The question is which shear strain between [110] and [001] gives FeNi6Pt (P4/mmm) a mean nearest-neighbour distance of 2.4819 Å, with a tolerance of 0.0010 Å. PET-OMat-S calculations in UPET 0.3.1 settle it. The available settings are 0, +1.2, +2.4 and +3.6 %. No other setting can be run.

Starting at 0 %, the result is 2.4971 Å. The search began at the limit of the available settings, and the result there was too high. With only one direction left open, the next run took +2.4 % and returned 2.4819 Å. This is within the tolerance. The search is complete after two runs.